The search is for one of 10 crystals of space group R-3m that contain iodine with a formation energy of −0.2611 eV/atom, give or take 0.0400 eV/atom. Each candidate is calculated in turn with MACE-MPA-0 in MACE. The volume per atom of every candidate is known from previous calculations. Here they are:

```
candidate   volume per atom (Å³)
Ag2ICl                      25.6
Cs4TiSnI12                  47.5
Cd2AsI                      28.0
Cd2SbI                      31.2
Ca2IN                       23.1
Cs4HfSnI12                  48.8
Cs4ZrSnI12                  48.7
Cu2ICl                      20.3
CsRbI2                      55.2
Cd2PI                       26.2
```

For crystals of space group R-3m that contain iodine, earlier results show that volume per atom and formation energy tend to move in opposite directions: a larger volume per atom mostly means a lower formation energy. We use this to pick the next candidate.

1. We start with Cs4ZrSnI12, which comes out at −1.2668 eV/atom.
2. The result is below the target, so we turn to a crystal with a smaller volume per atom, namely Cd2PI (26.2 Å³), which gives −0.2216 eV/atom.

This is the crystal we were looking for.